Searching among crystals that contain hafnium for a wanted mean nearest-neighbour distance

Out of 15 crystals that contain hafnium, we look for a crystal whose mean nearest-neighbour distance comes to 2.389 Å, allowing 0.020 Å. Its mean nearest-neighbour distance is computed candidate by candidate with PBEsol in VASP.

Below, the candidates are listed together with their mean atomic mass, which is already known.

| candidate | mean atomic mass (u) |
|---|---|
| ZrHf2N4 (R3m) | 72.03 |
| HfTaCN (P4/mmm) | 96.36 |
| Hf2Nb2WN5 (Immm) | 79.67 |
| HfRuP (P-62m) | 103.51 |
| Hf7CN6 (R-3m) | 96.11 |
| HfTiC2 (Pmmn) | 62.59 |
| Hf2SO (P-6m2) | 101.26 |
| HfTiPb2O6 (P4/m) | 73.68 |
| Sr3Hf2SnO9 (Cmmm) | 58.84 |
| ZrHfInTlO6 (Cm) | 68.49 |
| HfTi2C3 (P-3m1) | 51.71 |
| HfPt2TeSe5 (Cm) | 121.23 |
| Hf3TiAl2C2 (P3m1) | 82.67 |
| HfSn3O8 (P2/m) | 55.22 |
| HfTi2NbO8 (P2) | 41.26 |

The choice of candidates is guided by what earlier results show for crystals that contain hafnium, namely that those with a higher mean atomic mass mostly have a larger mean nearest-neighbour distance.

Our first calculation is for HfPt2TeSe5, and it returns a mean nearest-neighbour distance of 2.543 Å.

Because the last value is too high, the next candidate should have a lower mean atomic mass. Hf2SO, at 101.26 u, is chosen and yields 2.409 Å.

This is within the tolerance around the target of 2.389 Å, so the crystal sought has been found.